We seek, among 14 films with (100) faces, a crystal whose ionisation energy equals 5.3 eV to within 0.1 eV. Each candidate is computed in turn with RPBE in GPAW. All structures had previously been relaxed at the PBEsol level. Earlier calculations give the band gap of each candidate, as listed below.

```
candidate        crystal structure                     film  band gap (eV)
Si2Sn(100)                I4_1/amd          8.2 Å, H-capped          0.819
Zn6TeSe3S2(100)                 C2                   17.9 Å          1.764
Zr3Se2O4(100)                    –   8 Å, Se at the surface          1.945
Al5As2P3(100)                 Imm2                    7.9 Å          1.347
SiO2(100)                   Pna2_1                    5.1 Å          5.759
AlFeF5(100)                   Immm                    7.2 Å          0.227
Ga3InO6(100)                     –  12 Å, In at the surface          2.227
GeSnO4(100)                P-42_1m                    9.2 Å          1.774
Si5Ge2C3(100)                   C2                   15.3 Å          0.425
Li2GeO3(100)                Cmc2_1                    4.8 Å          3.790
ZnCl2(100)                  Pna2_1                    6.4 Å          4.757
CuAgAs2S2(100)              Pmn2_1                    5.7 Å          1.088
Sn2SeS(100)                 Pmn2_1                    6.2 Å          0.654
GaInTe5(100)                   I-4                   15.9 Å          0.981
```

For films with (100) faces, earlier results show that a larger band gap mostly goes with a higher ionisation energy. This trend guides the choice of the next candidate.

The calculation for GeSnO4(100) comes first and returns 7.8 eV. Since the value is too high, Si5Ge2C3(100) is tried next, having a smaller band gap of 0.425 eV. It yields 4.5 eV. The linear estimate for band gap is about 0.752 eV. Of the remaining candidates, Si2Sn(100) (0.819 eV) is nearest and returns 4.3 eV. For Si2Sn(100), the value departs from the target despite the guidance from band gap. Other factors evidently matter, and the search goes on. Next is Zn6TeSe3S2(100), whose band gap of 1.764 eV is larger. Its result is 5.4 eV. This crystal is the one sought, and the search ends after four runs.